The task is to find which of 14 nitrogen-doped crystals that contain oxygen has a substitution energy of 3.23 eV, within 0.10 eV. The substitution energy is calculated one candidate at a time with r2SCAN in the unnamed code. Earlier calculations give the change in volume per atom for every candidate, listed here:

| candidate | crystal structure | defect | change in volume (%) |
|---|---|---|---|
| LiNbO2 | P6_3/mmc | N-doped, cell of 32 atoms | 0.750 |
| SrCa2Cu3O6 | Cmmm | N-doped, cell of 24 atoms | 0.559 |
| CdSnO3 | R-3 | N-doped, cell of 40 atoms | 0.491 |
| PaSO | half-Heusler | N-doped, cell of 24 atoms | -1.557 |
| Y2TaNbO8 | C2 | N-doped, cell of 24 atoms | 0.679 |
| La2MgHfO6 | P2_1/c | N-doped, cell of 40 atoms | 0.476 |
| Na3InP2O8 | C2/m | N-doped, cell of 42 atoms | 0.762 |
| MgZn3O4 | P3m1 | N-doped, cell of 32 atoms | 0.198 |
| CaV2O5 | Pmmn | N-doped, cell of 32 atoms | -0.146 |
| SrCu2O3 | Cmmm | N-doped, cell of 36 atoms | 0.176 |
| Ca4P2O | I4/mmm | N-doped, cell of 35 atoms | 0.677 |
| Sc2O3 | R-3c | N-doped, cell of 40 atoms | 0.610 |
| Nb4O5 | P4_2/nmc | N-doped, cell of 36 atoms | -0.239 |
| Ba2LaRuO6 | R-3 | N-doped, cell of 30 atoms | 0.495 |

The choice is guided by earlier results for nitrogen-doped crystals that contain oxygen: in those, a larger change in volume per atom mostly came with a higher substitution energy. The search begins with N-doped Y2TaNbO8. Its substitution energy is 5.38 eV. Too high, so the next choice is a crystal whose change in volume per atom is smaller. That is N-doped SrCu2O3, at 0.176 %, and it comes out at 3.64 eV. The result is above the target. I therefore moved to a crystal with a smaller change in volume per atom, namely N-doped Nb4O5 (-0.239 %), which gives 2.89 eV. A straight line through the last two results puts the target at a change in volume per atom of about -0.051 %. Of the crystals left, N-doped CaV2O5 comes nearest (-0.146 %), and it gives 3.27 eV. That is close enough to 3.23 eV, so the search stops with this crystal.